Using rVV10 in VASP, runs on SrHfAl2O6 (R32) are made at several values of pressure until the band gap comes to 3.97 eV, within 0.02 eV. Structural relaxation was carried out separately, with r2SCAN, before the present calculations. No settings other than 0, 4, 8 and 16 GPa could be computed in this series.

The first run, at 0 GPa, gave 3.76 eV. Because the first run was made at the extreme setting and its result was too low, the search can proceed in one direction only. The run at 4 GPa followed and gave 3.84 eV. A linear estimate from the last two results places the target near 10.5 GPa. The run at 8 GPa, the closest setting available, gave 3.91 eV. Since the last step did not go far enough, 16 GPa was tried next. The result was 4.02 eV. The target of 3.97 eV is bracketed by the results for 8 GPa and 16 GPa, which are neighbours among the available settings. Both miss the tolerance, so no setting is accepted. The result for 16 GPa is the closest, at 4.02 eV. By linear interpolation the target would be reached at about 12.4 GPa.